Which of 13 crystals of three elements has a formation energy of -3.003 eV/atom, within 0.100 eV/atom? We calculate the formation energy for one candidate at a time with LDA in Quantum ESPRESSO.

The table below shows the mean nearest-neighbour distance of each candidate, as found in earlier calculations.

| candidate | mean nearest-neighbour distance (Å) |
|---|---|
| BaZrGe2 (Pmn2_1) | 2.7567 |
| Li2CuAs (P6_3/mmc) | 2.4518 |
| Ti3VSi8 (Amm2) | 2.4499 |
| CdPtPb (Imma) | 2.7764 |
| TiV3N4 (Pm-3m) | 2.0382 |
| MgNi3C (Pm-3m) | 2.0221 |
| ZrSiO4 (P-4m2) | 1.8750 |
| MgHF (half-Heusler) | 2.0780 |
| ZrHfO4 (Pc) | 2.0515 |
| Nb2WMo (P2/m) | 2.7459 |
| Zr2Hf3N5 (R-3m) | 2.2282 |
| CdSnO3 (R-3) | 2.0716 |
| BaNbO3 (cubic perovskite) | 2.1922 |

Among crystals of three elements, those with a larger mean nearest-neighbour distance mostly have a higher formation energy, according to earlier results. The search follows this. We start with Zr2Hf3N5, which gives -2.198 eV/atom. That is too high. So we take a crystal with a smaller mean nearest-neighbour distance: TiV3N4, at 2.0382 Å. It gives -1.609 eV/atom. The rule of thumb failed for TiV3N4. Its result is further from the target, so mean nearest-neighbour distance is not the whole story. The search continues. We need to come down, so we choose ZrSiO4, whose mean nearest-neighbour distance is smaller, at 1.8750 Å. This gives -2.992 eV/atom. This crystal fits. No further candidate is needed.